The goal is a volume per atom of 12.7 Å³ for Co3RuSi8 (Cmmm), within 0.1 Å³. We vary the pressure and calculate with PET-OMat-S in UPET 0.3.1. Calculations are available only at 0, 4, 8 and 12 GPa.

The search begins at 0 GPa, with a result of 13.6 Å³. The current result is too high. It is known that pressure lowers the volume per atom. The search therefore moves to 4 GPa, which gives 13.2 Å³. A linear estimate from the last two runs gives about 9.0 GPa. We run at 8 GPa, the closest setting, and obtain 12.9 Å³. Drawing a straight line through the last two results points to about 10.7 GPa. At the nearest setting, 12 GPa, the result is 12.7 Å³. The result lies within the tolerance. The search ends after four runs.